## Matching a wanted band gap in Sb2Te3 (Pnma) by changing the strain along [001] under uniaxial stress

You want to know what strain along [001] under uniaxial stress brings the band gap of Sb2Te3 (Pnma) to 0.307 eV, give or take 0.010 eV. I find out with optB88-vdW in CP2K 2026.2. The structures come from an earlier relaxation with PBE+D3(BJ), not with the method used here. Keep in mind that the setup allows -2.4, -1.2, 0 and +2.4 % and nothing else.

The first result, at 0 %, is 0.341 eV. Too high so far, and one point does not show which way to move. A second run at +2.4 % gives 0.423 eV.

Drawing a straight line through the last two results, I expect the target near -1.0 %. I run the nearest available setting, -1.2 %, and get 0.302 eV. That result is close enough to 0.307 eV, and the search ends after three runs.

Here are all of those runs in one table, in the order I made them.

| strain (%) | band gap (eV) |
|---|---|
| 0 | 0.341 |
| 2.4 | 0.423 |
| -1.2 | 0.302 |